## Selecting a crystal from crystals that contain gallium by its band gap

The aim is to find, among 9 crystals that contain gallium, a crystal with a band gap of 0.798 eV, accepted within 0.080 eV. Each candidate is calculated separately with LDA, using Quantum ESPRESSO 7.5. The calculations start from structures that were relaxed earlier with r2SCAN.

For all candidates, the mean atomic mass is available before the search begins. The values are as follows.

```json
[
  {"candidate": "Ga2In3P5", "structure": "C2", "mean atomic mass (u)": 64},
  {"candidate": "GaInBAs3", "structure": "Imm2", "mean atomic mass (u)": 70},
  {"candidate": "YAlGa2N4", "structure": "I-4", "mean atomic mass (u)": 39},
  {"candidate": "GaCd2AgS4", "structure": "I-42m", "mean atomic mass (u)": 66},
  {"candidate": "LiGaO2", "structure": "I4_1/amd", "mean atomic mass (u)": 27},
  {"candidate": "Nb3Ga2W3", "structure": "R32", "mean atomic mass (u)": 121},
  {"candidate": "Al3Ga2InN6", "structure": "Cm", "mean atomic mass (u)": 35},
  {"candidate": "V4GaTe8", "structure": "F-43m", "mean atomic mass (u)": 100},
  {"candidate": "La3GaIn2Pt3", "structure": "Amm2", "mean atomic mass (u)": 145}
]
```

Previous results for crystals that contain gallium point to a common trend, in which candidates with a higher mean atomic mass mostly have a smaller band gap. This trend is used to pick the next candidate.

Starting with V4GaTe8, the calculated band gap is 0.000 eV.

Since the value is too low, a candidate with a lower mean atomic mass is chosen next. This is GaInBAs3, whose mean atomic mass is 70 u, and its result is 0.000 eV.

The result is below the target. The search therefore moves to a crystal with a lower mean atomic mass, YAlGa2N4 (39 u), which gives 1.997 eV.

By a straight line through the two latest results, the target lies near a mean atomic mass of 58 u. So next is Ga2In3P5, at 64 u: 0.767 eV.

This value matches 0.798 eV within the tolerance, so this crystal is the one that was looked for.